Tuning the volume per atom of Ta5NbC6 (P-6) by pressure

At which pressure does the volume per atom of Ta5NbC6 (P-6) come to 12.229 Å³, within 0.010 Å³? Calculations with MACE-MPA-0 in MACE answer this. Runs are available only at the following settings: 0, 1.5, 3 and 6 GPa.

The first run, at 6 GPa, gives 12.041 Å³. The value so far is too low. Since pressure lowers the volume per atom, the next setting to try is 3 GPa, and it gives 12.168 Å³. A straight line through the last two runs reaches the target at about 1.6 GPa. The nearest available setting is 1.5 GPa, which gives 12.236 Å³. That falls within the tolerance, which completes the search in three runs.